**Choosing the biaxial strain in the (001) plane that gives TiTaSiGe (Pmmm) a target volume per atom**

The aim is to find the biaxial strain in the (001) plane at which the volume per atom of TiTaSiGe (Pmmm) reaches 15.527 Å³ within 0.020 Å³. Each run uses PBEsol in VASP. Only the settings 0, +0.75, +1.5 and +2.25 % are available for calculation.

Run 1 is at 0 % and gives 15.416 Å³.

The last result was too low. The relevant physical fact is that stretching a crystal usually gives it more volume. Accordingly, +0.75 % was chosen next. This run gave 15.538 Å³.

This result matches the target of 15.527 Å³ within the tolerance. The search ends here, after two runs.